### Control of volume per atom in Ni (fcc) by biaxial strain in the (110) plane

We determine, with LDA calculations in GPAW, the biaxial strain in the (110) plane that brings the volume per atom of Ni (fcc) to 10.22 Å³ within 0.01 Å³. Calculations are available only at 0, +0.5, +1 and +1.5 %.

The search begins at +1 %, with a result of 10.15 Å³. It is known that stretching a crystal usually gives it more volume. With the value so far too low, the search moves to +1.5 %, which yields 10.22 Å³. The target value 10.22 Å³ is reached within the tolerance, which ends the search.